Calculations with PBE in Quantum ESPRESSO 7.5 are run on one candidate at a time to find which of 15 crystals that contain oxygen has an electronic permittivity of 3.70, within 0.10. Earlier calculations supply the band gap of the candidates, and the table below gathers these values.

| candidate | structure | band gap (eV) |
|---|---|---|
| BaTiO3 | P4mm | 1.82 |
| SiGe3O8 | P2 | 2.20 |
| SrSb2O6 | P-31m | 2.75 |
| Ba2ScTaO6 | P4/mmm | 1.13 |
| TiSi2O6 | C222 | 4.13 |
| Ba2LaNbO6 | Fm-3m | 3.08 |
| SiO2 | P6_322 | 5.46 |
| BaCaTi2O6 | Amm2 | 2.32 |
| CdHClO | P6_3mc | 2.45 |
| NaSbO3 | R-3 | 2.63 |
| KNO3 | R3m | 3.00 |
| TiO2 | P3_121 | 3.37 |
| Y2Hf2O7 | Fd-3m | 3.31 |
| SnO2 | P3_121 | 1.87 |
| HfPbO3 | P4mm | 2.28 |

Among crystals that contain oxygen, earlier results indicate that a larger band gap mostly goes with a lower electronic permittivity, so the search was steered by the band gap of each candidate.

The search starts with Ba2ScTaO6, whose electronic permittivity comes out at 5.04. Being above the target, this calls for a larger band gap. The next candidate is therefore HfPbO3, whose band gap of 2.28 eV leads to 5.91. With HfPbO3, the result moved the wrong way despite the rule of thumb, so other factors besides the band gap play a part. The search is continued. Since the value lies above the target, the search moves to a larger band gap and takes TiSi2O6 (4.13 eV), which yields 2.76. The last two results, joined by a straight line, point to a band gap of about 3.58 eV. Since TiO2 comes nearest among those left, with 3.37 eV, it is calculated next and gives 3.64. This crystal is therefore the one the search was looking for, found after four runs.